# Searching crystals that contain tin for a given median optical transition energy

I have 12 crystals that contain tin to choose from and want one with a median optical transition energy of 4.710 eV, within 0.200 eV. The median optical transition energy is calculated with r2SCAN in VASP, candidate by candidate. Earlier calculations give the band gap of each candidate, listed in the table below.

\begin{tabular}{lrr}
\hline
candidate & structure & band gap (eV) \\
\hline
Ba2SnO4 & I4/mmm & 3.422 \\
TiSnO3 & P4mm & 1.222 \\
Ba3SnO4 & Amm2 & 1.988 \\
TaInSn2O6 & Fm-3m & 2.295 \\
Si5SnN8 & Pm & 3.559 \\
TiSnCl6 & Fm-3m & 1.723 \\
Ti2SnPbO6 & I4mm & 1.387 \\
CdSnP2 & P-4m2 & 0.314 \\
Si3Sn3N8 & Pm & 1.940 \\
MgSn2SeS2 & I4/mmm & 0.653 \\
SiSn6O8 & F-43m & 1.728 \\
Mg4ZnSnO6 & P-3m1 & 0.484 \\
\hline
\end{tabular}

Earlier results on crystals that contain tin link a larger band gap to a higher median optical transition energy in most cases, and I rely on that when picking candidates.

I start with Ti2SnPbO6, whose median optical transition energy comes out as 6.426 eV.

To bring the value down, I go to a crystal with a smaller band gap: MgSn2SeS2 (0.653 eV). It gives 3.183 eV.

The linear estimate from the last two results is a band gap of about 0.999 eV. Among the remaining crystals, TiSnO3 with 1.222 eV is nearest, and its result is 6.213 eV.

My three runs did not turn up the crystal I was after. Judging by the results and by the rule that steered the search, its band gap ought to lie between 0.653 eV and 1.222 eV. I have no untried candidate there, so I stop. The best I found was TiSnO3, at 6.213 eV.